Finding the biaxial strain in the (001) plane that gives TiPt3 (Cu3Au type) its target in-plane stress

We look for the biaxial strain in the (001) plane that gives TiPt3 (Cu3Au type) an in-plane stress of -3.15 GPa, to within 0.60 GPa, using MEAM in LAMMPS 22 Jul 2025. We can run the calculations only at -2.4, -1.2, +1.2 and +2.4 %.

First run at +2.4 %: 5.13 GPa. The current value is too high. Because more stretching needs more tensile stress, the search continues with +1.2 % and gets 2.89 GPa. The linear estimate from the last two runs points to -2.0 %. We run at -2.4 %, the closest setting we have, and get -7.68 GPa. From the last two runs a straight line gives roughly -0.9 %. We take -1.2 % as the nearest setting. Result: -3.50 GPa. This meets the target of -3.15 GPa, so no further runs are needed.